Which pressure brings the elastic constant C44 of LuPO4 (I4_1/amd) to 82.65 GPa within 0.60 GPa? Runs with PBEsol in VASP answer this. The search is limited to 0, 3, 6 and 12 GPa. Runs at other settings are not possible.

At 0 GPa, the first run gives 81.56 GPa. The first run used an end setting and gave a value that was too low. Only settings on one side remain. The next is 6 GPa, which gives 86.72 GPa.

The results at 0 GPa and 6 GPa bracket the target. The run at 3 GPa, in between, gives 84.42 GPa. Neighbouring settings 0 GPa and 3 GPa bracket the target of 82.65 GPa. Neither result is close enough. The nearer one is 0 GPa, with 81.56 GPa. A straight line between them meets the target at about 1.1 GPa.